## Selecting from films with (100) faces that contain gold by work function

This search goes through 10 films with (100) faces that contain gold to find a work function of 4.385 eV, within 0.100 eV. One candidate is calculated at a time, using PBEsol in Quantum ESPRESSO 7.5.

The mean nearest-neighbour distance of each candidate is known from earlier calculations:

\begin{tabular}{lrrr}
\hline
candidate & crystal structure & film & mean nearest-neighbour distance (Å) \\
\hline
K2Ni2Au(100) & – & 7 Å, Ni at the surface & 2.7196 \\
SrAuSi3(100) & I4mm & 4.4 Å & 2.6423 \\
Co2AuRe3B3(100) & – & 8 Å, Au at the surface & 2.1544 \\
CuAu2Pt3(100) & C2/m & 4.2 Å & 2.6574 \\
K2Au3(100) & Immm & 4.8 Å & 2.9874 \\
CoAu3Pd(100) & – & 8 Å, Co at the surface & 2.6390 \\
GaAu(100) & Pnma & 6.1 Å & 2.5933 \\
K2Cu2Au(100) & – & 7 Å, Cu at the surface & 2.8053 \\
In2Ni3Au(100) & I4mm & 7.8 Å & 2.5213 \\
TiAu4(100) & I4/m & 9.7 Å & 2.7547 \\
\hline
\end{tabular}

For films with (100) faces that contain gold, earlier results show that the work function is mostly smaller where the mean nearest-neighbour distance is larger. This helps in choosing which candidate to try.

The first calculation, for K2Ni2Au(100), gives 2.831 eV.

Since the value is too low, In2Ni3Au(100) is chosen next for its smaller mean nearest-neighbour distance, 2.5213 Å. It gives 4.528 eV.

The last two results, on a straight line, point to a mean nearest-neighbour distance of about 2.5380 Å. Among those left, GaAu(100) is closest with 2.5933 Å. Its result is 4.448 eV.

With 4.448 eV, GaAu(100) meets the target. In total, three runs were made.